# Finding the pressure that gives CoGe (P2_13) a chosen mean nearest-neighbour distance

The question is which pressure brings the mean nearest-neighbour distance of CoGe (P2_13) to 2.3458 Å within 0.0007 Å. It is answered by runs with LDA in VASP. Runs are possible only at 0, 2, 4, 6 and 8 GPa.

The search begins at 8 GPa, which gives 2.3353 Å. So far the value is too low. It is known that pressure usually brings the atoms closer together. This points to 6 GPa as the next setting. The result is 2.3390 Å.

A straight line through the last two runs reaches the target near 2.3 GPa. The nearest available setting is 2 GPa, which gives 2.3454 Å. The result is close enough to the target. No further runs are needed.